**Finding the biaxial strain in the (0001) plane at which ScGa2InO6 (R3) reaches a chosen minimum direct gap**

The task in this exercise is to find the biaxial strain in the (0001) plane that brings the minimum direct gap of ScGa2InO6 (R3) to 2.544 eV, to within 0.010 eV, using PBE as implemented in ABINIT 10.8.3. Calculations are available only at the following settings: 0, +0.8, +1.6 and +2.4 %.

A first calculation at 0 % returns 2.678 eV. Here the first result is too high, and it came from an extreme setting. That leaves settings on one side only. Taking +0.8 % next, we obtain 2.613 eV. A straight line through the last two runs reaches the target at about +1.65 %. The nearest available setting is +1.6 %, which gives 2.541 eV. That value lies close enough to the target of 2.544 eV, and the search stops after three runs.